This search goes through 12 point defects in crystals that contain tungsten until one reaches a change in volume per atom of −1.00 % within 0.10 %. Calculations use rev-vdW-DF2 in VASP, one candidate at a time. Known values of distance to the site's neighbours from earlier calculations are collected here for all candidates.

```json
[
  {"candidate": "WMoTe2SeS", "crystal structure": "Cm", "defect": "Sn-doped, cell of 24 atoms", "mean distance to neighbours (Å)": 2.82},
  {"candidate": "WMo3Se8", "crystal structure": "P-6m2", "defect": "In-doped, cell of 36 atoms", "mean distance to neighbours (Å)": 2.75},
  {"candidate": "WS2", "crystal structure": "P6_3/mmc", "defect": "Br-doped, cell of 24 atoms", "mean distance to neighbours (Å)": 2.65},
  {"candidate": "NbWTeS3", "crystal structure": "P3m1", "defect": "I-doped, +0.8% biaxial strain in the (0001) plane, cell of 24 atoms", "mean distance to neighbours (Å)": 2.75},
  {"candidate": "WSeS", "crystal structure": "P3m1", "defect": "8.33% As", "mean distance to neighbours (Å)": 2.55},
  {"candidate": "NbWTe2Se2", "crystal structure": "P-6m2", "defect": "Sb-doped, cell of 24 atoms", "mean distance to neighbours (Å)": 3.01},
  {"candidate": "NbWTeSe3", "crystal structure": "P3m1", "defect": "As-doped, −1% biaxial strain in the (0001) plane, cell of 24 atoms", "mean distance to neighbours (Å)": 2.54},
  {"candidate": "WMoSe4", "crystal structure": "Pmma", "defect": "Cl-doped, cell of 24 atoms", "mean distance to neighbours (Å)": 2.52},
  {"candidate": "WSeO", "crystal structure": "P-6m2", "defect": "25% Nb", "mean distance to neighbours (Å)": 2.12},
  {"candidate": "WMo3Te4S4", "crystal structure": "Pm", "defect": "Ta-doped, cell of 24 atoms", "mean distance to neighbours (Å)": 2.61},
  {"candidate": "WMoTe2S2", "crystal structure": "P3m1", "defect": "As-doped, cell of 24 atoms", "mean distance to neighbours (Å)": 2.54},
  {"candidate": "TiWMoS6", "crystal structure": "P3m1", "defect": "4.17% As", "mean distance to neighbours (Å)": 2.55}
]
```

Previous results for point defects in crystals that contain tungsten show distance to the site's neighbours and change in volume per atom rising together in most cases, with a larger distance to the site's neighbours usually paired with a larger change in volume per atom. This guides the selection.

The search begins with WSeS with 8.33% As, whose change in volume per atom is −0.45 %.

The result is above the target. We move to a smaller distance to the site's neighbours and try Cl-doped WMoSe4 (2.52 Å), which gives −0.97 %.

It is the crystal that was looked for, found after two runs.